It was to be determined at which strain along [010] under uniaxial stress the uniaxial stress of Si3Sn2C5 (Cm) comes to −4.1 GPa within 0.8 GPa. Calculations were performed with GPAW at the PBE level. Runs are available at -2.4, -1.2, +1.2 and +2.4 % only.

The search was started at +2.4 %. The result was 7.4 GPa.

A value that is too high has been obtained up to this point. Since more stretching needs more tensile stress, the setting −1.2 % is selected next, and the result is −4.1 GPa.

This lies within the tolerance, and the search is ended.